The task here is to find, among 12 crystals that contain silver, a crystal whose Debye temperature is 341.2 K within 9.0 K. Each candidate is calculated in turn with MACE-MPA-0+D3(BJ) in MACE. As a guide, the following table lists the known mean atomic mass of each candidate.

| candidate | structure | mean atomic mass (u) |
|---|---|---|
| ScAgPt3O8 | R3m | 66.62 |
| AgI | wurtzite | 117.39 |
| Li2AgCl3 | Immm | 38.02 |
| Na2InAgO2 | I4mm | 50.11 |
| NbAg3Se4 | P-43m | 91.55 |
| LaAlAg2O4 | C2/m | 55.70 |
| Al5AgSe8 | F-43m | 62.47 |
| AgBiPI | R3m | 118.68 |
| TaNbAg2O6 | R-3 | 58.56 |
| Y2ScCu2AgO6 | C2 | 46.14 |
| Cu3AgO2 | R-3m | 55.08 |
| CuAgCl2 | P4/mmm | 60.58 |

The search is guided by a trend seen in earlier results for crystals that contain silver, namely that those with a higher mean atomic mass mostly have a lower Debye temperature.

The search opens with NbAg3Se4, which gives 148.7 K.

Since the value is too low, we choose Y2ScCu2AgO6, which has a lower mean atomic mass of 46.14 u. The calculation yields 347.1 K.

With this value inside the tolerance, the search is complete after two runs, and this crystal is the one sought.